## A target band gap among crystals of space group C2

Here the task is to find, among 8 crystals of space group C2, a crystal whose band gap is 3.4 eV, with a tolerance of 0.2 eV. Each candidate is calculated separately with PBE, running VASP. The following table gives the mean atomic mass of the candidates, which is known beforehand.

| candidate | mean atomic mass (u) |
|---|---|
| LuInSi2O7 | 41.63 |
| V2In2S3O3 | 47.57 |
| Ti2GeO6 | 29.37 |
| Si3CO8 | 18.69 |
| HfSiGe2O8 | 39.99 |
| NaGaP2S7 | 34.46 |
| AlInHgTe2Se2 | 107.93 |
| Ti3Ge3S2O2 | 45.76 |

For crystals of space group C2, I know from earlier results that the band gap mostly falls as the mean atomic mass rises. Where I need a smaller band gap, I pick a candidate whose mean atomic mass is higher.

1. My first choice is Ti2GeO6, with a result of 3.7 eV.
2. Too high, then. I move to HfSiGe2O8, whose mean atomic mass is higher at 39.99 u, and get 4.2 eV.
3. The result for HfSiGe2O8 moved away from the target, against the rule of thumb, so the mean atomic mass is not all that matters. I carry on with the search. Since the value lies above the target, I choose a crystal with a higher mean atomic mass. This is V2In2S3O3 (47.57 u), which gives 0.0 eV.
4. From a linear estimate based on the last two results, the target should lie near a mean atomic mass of 41.43 u. The closest remaining candidate is LuInSi2O7 (41.63 u). It gives 3.3 eV.

That is within the tolerance, so this is the crystal I was looking for.